Among 13 crystals that contain potassium, a crystal with a basal-plane lattice thermal conductivity at 300 K of 5.3 W/(m K) ± 0.2 W/(m K) is sought. Candidates are calculated one by one with PBEsol in VASP. For each candidate, the transverse speed of sound from earlier calculations is as follows.

```
candidate  structure  transverse speed of sound (km/s)
KScO2           R-3m                               4.3
KYTe2           R-3m                               2.0
KInTe2        I4/mcm                               1.5
KMgP          P4/nmm                               3.2
KInSe2        I4/mcm                               1.7
K2MgF4        I4/mmm                               3.1
KBiS2           R-3m                               2.2
K4ZnP2          R-3m                               2.1
KLiSe         P4/nmm                               2.4
K4HgP2          R-3m                               1.8
K2PtCl4       P4/mmm                               1.5
CsKS          P4/nmm                               1.5
K4ZnAs2         R-3m                               1.8
```

Trend for crystals that contain potassium from earlier results: higher transverse speed of sound, mostly higher basal-plane lattice thermal conductivity at 300 K. The search follows this trend. The search begins with KLiSe, for which the calculated basal-plane lattice thermal conductivity at 300 K is 4.2 W/(m K). This is too low, so a crystal with a higher transverse speed of sound is next: K2MgF4, with a transverse speed of sound of 3.1 km/s. It gives 3.8 W/(m K). For K2MgF4 the value departs from the target despite its transverse speed of sound. Factors other than transverse speed of sound play a role, and the search goes on. Since the result falls short of the target, the search turns to KMgP, whose transverse speed of sound is higher, at 3.2 km/s. Its result is 5.3 W/(m K). This meets the target within the tolerance, and the search among the crystals ends here.